The minimum optical phonon frequency of ZrO2 (I4_1/amd) is to be brought to 109 cm⁻¹, within 2 cm⁻¹, by varying the biaxial strain in the (110) plane. Each run is a PBEsol calculation in VASP 6.6.1. The accessible settings are limited to -3, -2, -1 and 0 %.

At 0 % the first run gives 127 cm⁻¹. The value from the first run, taken at an end of the range, is too high. This leaves the settings on one side only, and -1 % comes next, giving 114 cm⁻¹. The change was in the right direction but too small, so the next run is further on, at -3 %. It gives 90 cm⁻¹. The target lies between the results at -3 % and -1 %, so the next run is at -2 %. It gives 103 cm⁻¹. No setting meets the target. -2 % and -1 % are neighbours whose results bracket 109 cm⁻¹, but neither lies within the tolerance. The closer is -1 %, with 114 cm⁻¹. A straight line between the two reaches 109 cm⁻¹ at about -1.5 %.

All runs described above, in the order they were made:

```
strain (%)  min. optical phonon at Γ (cm⁻¹)
0                                       127
-1                                      114
-3                                       90
-2                                      103
```